The question was which of 12 crystals of space group Cmmm comes to a mean nearest-neighbour distance of 2.113 Å, within 0.030 Å. I calculated the mean nearest-neighbour distance one candidate at a time with PBE in the unnamed plane-wave code.

The mean atomic mass was known beforehand for all candidates, and I have listed it in the table below.

```
candidate,mean atomic mass (u)
VBiSe2O2,75
Fe2Co3Pt,81
Fe3Co,57
TaMo,138
Mg3ZnO4,25
Co3Ni2Ru5,80
VNCl,33
TiV3O8,27
TaNb,137
Zr2Sn3O10,47
TaSeO,92
TaVO4,49
```

Since earlier results for crystals of space group Cmmm show that a higher mean atomic mass mostly comes with a larger mean nearest-neighbour distance, I let this guide the choice.

The search began with TaMo, at 2.759 Å. To bring the value down, the next candidate needed a lower mean atomic mass, so I took Fe3Co (57 u), which gave 2.455 Å. That is too high, so next I took a crystal with a lower mean atomic mass: Mg3ZnO4, whose mean atomic mass is 25 u. It gave 2.124 Å. That makes this crystal the one being looked for, and the search stops here.